Search for a given band gap among crystals of space group Pm

Among 9 crystals of space group Pm, one is sought whose band gap equals 2.903 eV, to within 0.100 eV. Candidates are calculated one after another with PBEsol, using GPAW with local orbitals. Structural relaxation preceded these calculations and was performed with r2SCAN.

The following table lists the candidates together with their mean atomic mass, which is already known.

```
candidate   mean atomic mass (u)
MgZn3SeS3                  49.45
K2GeSnCl6                  48.22
Si8Ge5C3                   38.99
KNaH2Se2                   37.01
KNaH2S2                    21.37
Zn2Hg2Se3S                100.11
Zn2Cd2Se3S                 78.07
Cu5PdSn2                   82.70
K2GeSnBr6                  74.90
```

Prior results for crystals of space group Pm suggest that the band gap is mostly smaller where the mean atomic mass is higher, and the search makes use of this relation. The first candidate is Zn2Cd2Se3S, and its band gap comes out at 0.814 eV. Because this value is below the target, the next calculation concerns KNaH2Se2, whose mean atomic mass is lower, at 37.01 u. It returns 2.267 eV. This result is too low, so a crystal with a lower mean atomic mass is taken next: KNaH2S2, whose mean atomic mass is 21.37 u. It gives 2.852 eV. This crystal thus satisfies the condition of the search, which ends here.